For Co2NiPt (Cmmm), which share of Co replaced by Mn gives a lattice parameter a of 5.057 Å? A result within 0.010 Å counts. We find out with PBEsol in VASP. The calculations can be done at 0, 25, 50, 75 and 100 %. No other settings are available.

The first run, at 50 %, gives 5.088 Å. The result is too high. To see which way to go, we need a second run. At 0 % we get 5.051 Å.

Target met: 0 % gives 5.051 Å. In total we made two runs. If we interpolate between the runs, the value hits exactly 5.057 Å at about 8.1 %.